**Screening crystals of space group P3m1 for a specified maximum zone-centre phonon frequency without LO shift**

The search covers 12 crystals of space group P3m1, of which one with a maximum zone-centre phonon frequency without LO shift of 374.2 cm⁻¹, to within 10.0 cm⁻¹, is required. Each candidate is calculated individually with rVV10 in the unnamed code. Earlier calculations provide the volume per atom for every candidate, as given in the following table.

| candidate | volume per atom (Å³) |
|---|---|
| WSnSe2S2 | 22.35 |
| Sc3GeSbSe7 | 25.40 |
| W4Te3Se3S2 | 22.43 |
| GaGe2SbTe5 | 29.97 |
| GeBi3SbSe7 | 28.51 |
| Pt2TeSe2S | 22.19 |
| Mo2SeS3 | 19.01 |
| MgZn2Hg3O6 | 14.99 |
| Bi5PTe3Se3 | 31.79 |
| Zr4Te3Se3S2 | 27.24 |
| ScGe2SbS5 | 22.20 |
| HfZnGe2O5 | 15.22 |

In earlier results for crystals of space group P3m1, the volume per atom and the maximum zone-centre phonon frequency without LO shift mostly move in opposite directions, those with a larger volume per atom having a lower maximum zone-centre phonon frequency without LO shift. This serves as a guide to the choice.

1. The search begins with HfZnGe2O5, whose maximum zone-centre phonon frequency without LO shift is calculated to be 541.6 cm⁻¹.
2. Since the value exceeds the target, the next candidate should have a larger volume per atom. The choice falls on ScGe2SbS5 (22.20 Å³), which gives 313.2 cm⁻¹.
3. The last two results, joined by a straight line, point to a volume per atom of about 20.34 Å³. This is best matched among the remaining candidates by Mo2SeS3 (19.01 Å³), for which the value is 377.1 cm⁻¹.

This crystal is therefore the one sought, and the search ends.